Adjusting biaxial strain in the (100) plane to reach a target density in InTlTe2 (I4/mcm)

The aim is to find the biaxial strain in the (100) plane at which the density of InTlTe2 (I4/mcm) reaches 7.22 g/cm³, within 0.01 g/cm³, using r2SCAN calculations in GPAW 26.7.0. We can run the calculations at -3, -2, -1 and 0 %, and at no other settings.

The first run, at 0 %, gives 7.06 g/cm³. Our value at this stage is too low, and stretching a crystal usually lowers its density. The next setting is therefore −2 %, with a result of 7.22 g/cm³. Here the result falls within the tolerance around the target 7.22 g/cm³, and the search ends.